### The share of Cs replaced by Rb needed for a chosen mean nearest-neighbour distance in CsH (rock salt)

Target: a mean nearest-neighbour distance of 3.1269 Å for CsH (rock salt), with a tolerance of 0.0080 Å. We vary the share of Cs replaced by Rb and calculate each case with PBEsol in VASP. Any run has to use one of 0, 25, 50, 75 and 100 %. Settings in between are not available.

At 50 % the result is 3.0575 Å. This is below the target, and one run is not enough to know which way to move. At 0 % the result is 3.1306 Å. The result matches 3.1269 Å within the tolerance, which ends the search after two runs.